The task is to bring the minimum direct gap of MgCdGe2P4 (I-4) to 1.37 eV, within 0.02 eV, by changing the biaxial strain in the (001) plane. Each run is a revTPSS calculation in VASP. Before these calculations, all structures had been relaxed with PBEsol. Only a fixed set of settings can be used. These are -2.4, -1.2, 0, +1.2 and +2.4 %.

We begin with +2.4 % and obtain 1.27 eV.

The first run used the setting at one end of the range, and its result was too low. Only settings on one side remain. The next run uses +1.2 % and gives 1.38 eV.

This meets the target. The search is over after two runs.